Target: a band gap of 2.1 eV, within 0.1 eV, among 13 crystals that contain titanium. Candidates are run one by one with RPBE in Quantum ESPRESSO 7.5. All crystal structures had first been relaxed with LDA.

Known mean atomic masses of the candidates:

```
candidate          mean atomic mass (u)
MgTiO3 (R-3)                       24.0
Sc2TiGeO6 (R3)                     30.6
Ba2TiPbO6 (Amm2)                   62.6
HfTiCN (P3m1)                      63.1
LuScTiGeO6 (R3)                    43.6
HfTiN2 (P-6m2)                     63.6
La2TiRuO6 (Fm-3m)                  52.3
HfTiCN (P-6m2)                     63.1
ZrTi3O8 (C2/m)                     30.2
HfTiO4 (I-4m2)                     48.4
TiO (NiAs type)                    31.9
La2TiBiO6 (Fm-3m)                  63.1
Ba2TiSnO6 (Amm2)                   53.7
```

The choice is guided by earlier results for crystals that contain titanium: where the mean atomic mass is higher, the band gap is mostly smaller. The first candidate is HfTiCN (P3m1). Its band gap comes out at 0.0 eV. To bring the value up, LuScTiGeO6 follows, whose mean atomic mass of 43.6 u is lower. Result: 1.9 eV. Below the target. A lower mean atomic mass is tried with TiO (31.9 u), which gives 0.0 eV. Against the rule of thumb, TiO moved the result away from the target, so mean atomic mass alone does not decide. The search continues. To bring the value up, ZrTi3O8 follows, whose mean atomic mass of 30.2 u is lower. Result: 2.1 eV. With this result the search is complete: this crystal meets 2.1 eV.